### Nb2WMo2 (I4/mmm): choosing the strain along [100] under uniaxial stress to reach a target density

The target is a density of 11.255 g/cm³ for Nb2WMo2 (I4/mmm), with a tolerance of 0.010 g/cm³. We vary the strain along [100] under uniaxial stress and calculate each setting with PET-OMat-S in UPET. The choice is limited to -4.5, -3, -1.5 and 0 %. Runs at other settings are not possible.

At -4.5 %, the first calculation gives 11.331 g/cm³. The result so far is too high, and stretching a crystal usually lowers its density. On that basis the search continues with -1.5 %, which returns 11.191 g/cm³. Following a straight line through the last two runs leads to roughly -2.9 %. The closest available setting, -3 %, yields 11.261 g/cm³. Since this is within the tolerance, we stop here.